The thickness of a film with (010) faces at which Zn4SeS3 (Cm) has an electron affinity of 3.75 eV (tolerance 0.03 eV) is determined from a series of LDA calculations with SIESTA 5.4.2. Lattice parameters and atomic positions come from an earlier relaxation with PBE. Calculations are available only at 3.9, 5.9, 7.8 and 9.8 Å.

The first run, at 3.9 Å, gives 3.33 eV. The value from the first run, taken at the outermost setting, was too low. This left one side of the range open, and 7.8 Å was tried next, with the result 3.84 eV. Since the results at 3.9 Å and 7.8 Å bracket the target, 5.9 Å is tried next and gives 3.75 eV. This satisfies the tolerance for the target value 3.75 eV, and the search ends after three runs.